The aim of this search is to find the pressure at which the volume per atom of TiNbAlRu (F-43m) reaches 15.457 Å³, within 0.040 Å³. The question is answered with PBE calculations in VASP 6.6.1. Runs can be carried out only at 0, 2.5, 5, 7.5 and 10 GPa, so the answer has to be found among these settings.

As a starting point, a run at 2.5 GPa yields 15.653 Å³. Pressure lowers the volume per atom, as is known from physics. With the current value too high, this fixes the side on which the next setting lies, and 5 GPa was therefore run. Its result was 15.441 Å³. This result lies close enough to the target, so no further runs are needed. Between the runs, an interpolation places the exact value of 15.457 Å³ at about 4.81 GPa.